We sought the biaxial strain in the (111) plane at which the density of CeO2 (fluorite) reaches 7.131 g/cm³, within 0.010 g/cm³, using PBEsol calculations in CP2K. Runs are available at -2, -1, 0, +1 and +2 % and at no other settings.

A calculation at 0 % gives a value of 7.190 g/cm³. The current value is too high. As stretching a crystal usually lowers its density, the appropriate next setting is +2 %, and this yields 7.066 g/cm³. From the last two runs, a linear estimate puts the target at approximately +1.0 %. At +1 %, the closest available setting, the value is 7.128 g/cm³. As this falls within the tolerance, the search stops, having taken three runs in total.